## Biaxial strain in the (100) plane as a control on the volume per atom of ZrHf3O8 (P-4m2)

Which biaxial strain in the (100) plane gives ZrHf3O8 (P-4m2) a volume per atom of 11.22 Å³, within 0.02 Å³, is the question here, and calculations with PBEsol in Quantum ESPRESSO settle it. Runs are available at 0, +1, +2 and +3 % and at no other settings.

The first run, at 0 %, gives 10.94 Å³.

The current result is too low, and stretching a crystal usually gives it more volume. The next run therefore uses +1 % and yields 11.08 Å³.

From the last two runs, a linear estimate gives about +2.0 %. The nearest setting we can use is +2 %, which yields 11.21 Å³.

This is within the tolerance of the target value, so the search ends.

The next table sets out each of these runs in the order in which they were performed.

| strain (%) | volume per atom (Å³) |
|---|---|
| 0 | 10.94 |
| 1 | 11.08 |
| 2 | 11.21 |